## Selecting from crystals of space group P3m1 a crystal with a wanted effective electron mass

Exercise: which of 12 crystals of space group P3m1 has an effective electron mass of 0.25 mₑ, within 0.02 mₑ? The effective electron mass is calculated with PBEsol+D3 in SIESTA, one candidate at a time.

Below, band gap for each candidate, taken from earlier calculations.

| candidate | band gap (eV) |
|---|---|
| GaIn3Se3S | 0.3 |
| CdPbI4 | 1.8 |
| Al3SbAsP | 0.4 |
| Al4Te2SeS | 0.7 |
| Zn2TeSe | 0.6 |
| Al2SbP | 0.3 |
| NaLiS2 | 1.1 |
| Ga2In2Se3S | 0.4 |
| MgCd2Se3 | 1.2 |
| MgZn3O4 | 1.3 |
| Zn4TeS3 | 0.4 |
| AlGa2Sb3 | 0.4 |

For crystals of space group P3m1, earlier results show that those with a larger band gap mostly have a larger effective electron mass, so the choice follows band gap.

Candidate 1 is Zn2TeSe, which gives 0.10 mₑ.

To bring the value up, we choose a larger band gap. NaLiS2 has 1.1 eV and gives 0.52 mₑ.

By a straight line through the last two points, the target needs a band gap near 0.8 eV. Al4Te2SeS, with 0.7 eV, is closest among the rest and yields 0.45 mₑ.

The results so far and the rule guiding the search place the band gap of the wanted crystal between 0.6 eV and 0.7 eV. No untried candidate lies in this range, so the search ends without a match. The closest result was that of Zn2TeSe, at 0.10 mₑ.